Finding the pressure that gives Pr2CuO4 (I4/mmm) a chosen lattice parameter c

The aim here is to find the pressure at which the lattice parameter c of Pr2CuO4 (I4/mmm) reaches 12.374 Å, to within 0.020 Å. This was done with calculations using PET-OMat-S in UPET 0.3.1. Because the available runs cover just 0, 2.5, 5, 7.5 and 10 GPa, the question can only be answered to the resolution of these settings.

The first run, at 0 GPa, gives 12.475 Å. It is known that pressure usually shortens the lattice parameters. As the result up to this point was too high, this pointed towards 2.5 GPa, which gave 12.371 Å. The result is within the tolerance of the target, so the search finished after two runs.